BaSrHf2O6 (Imm2): shear strain between [100] and [010] required for a given minimum direct gap

Objective: a minimum direct gap of 4.452 eV ± 0.005 eV for BaSrHf2O6 (Imm2), reached by adjusting the shear strain between [100] and [010]. Method: r2SCAN, run in VASP 6.6.1. Only 0, +1.12, +2.25 and +3.38 % are available as settings for the runs.

At 0 %, the first calculation yields 4.472 eV. Setting +2.25 % was chosen next. The first run, at the end of the available range, had given a value above the target, which leaves only settings on one side. The run with +2.25 % gives 4.408 eV. A straight line through the last two runs reaches the target at about +0.7 %. The nearest available setting, +1.12 %, gives 4.449 eV. The search ends here, since the result is close enough to the target. Total: three runs.